Finding the biaxial strain in its plane that gives WMo2S6 (single layer) a chosen band gap

At which biaxial strain in its plane does the band gap of WMo2S6 (single layer) reach 0.83 eV, within 0.03 eV? Calculations with GFN1-xTB in tblite answer this. Only the settings 0, +1.2, +2.4 and +3.6 % are available for runs.

The search starts at 0 %, with a result of 1.41 eV. The first run used a setting at one end of the available range, and its result was too high. Only settings on one side of it remain, so the next run uses +1.2 %, which gives 1.19 eV. A linear estimate from the last two results places the target near +3.2 %, so the next run is at +3.6 %, the closest setting. It gives 0.82 eV. This meets the target of 0.83 eV within the tolerance, and no further runs are needed.